The question was at which pressure the lattice parameter c of TiVSi4 (F222) reaches 8.3588 Å, to within 0.0040 Å. I've tried to answer it with PBEsol calculations in Quantum ESPRESSO. The calculations can only be run at 0, 1.5, 3 and 6 GPa.

A first calculation at 0 GPa came out at 8.3988 Å.

Because pressure usually shortens the lattice parameters, a value that is too high tells you which side of the range to search. I therefore went to 3 GPa and got 8.3608 Å.

That falls within the tolerance, so no further runs were needed.